This search goes through 11 crystals of three elements to find one with a density of 6.625 g/cm³ within 0.300 g/cm³. Candidates are calculated one by one using PBE in VASP. The following table gives the known mean atomic mass for each candidate.

| candidate | structure | mean atomic mass (u) |
|---|---|---|
| LiAg2Ge | Heusler | 73.8 |
| Ga2TeN | R-3m | 70.3 |
| YbMnO2 | R-3m | 65.0 |
| Cu2GeO4 | I-42m | 37.7 |
| TiWN | Cmmm | 81.9 |
| ZrWS4 | P222_1 | 67.2 |
| Si2Ge7Sn | R3m | 68.3 |
| Al5GaP6 | P31m | 32.5 |
| TiTa5C6 | Cmmm | 85.4 |
| Al3InAs4 | R3m | 61.9 |
| CeClO | P4/nmm | 63.9 |

Within crystals of three elements, earlier results link the two properties. Crystals with a higher mean atomic mass mostly have a higher density, and we pick the next candidate with this in mind.

1. Our first candidate, LiAg2Ge, gives a density of 7.371 g/cm³.
2. That is too high, so we move to a crystal with a lower mean atomic mass: Ga2TeN, at 70.3 u. It gives 6.589 g/cm³.

Ga2TeN, with 6.589 g/cm³, meets the target of 6.625 g/cm³. That took two runs.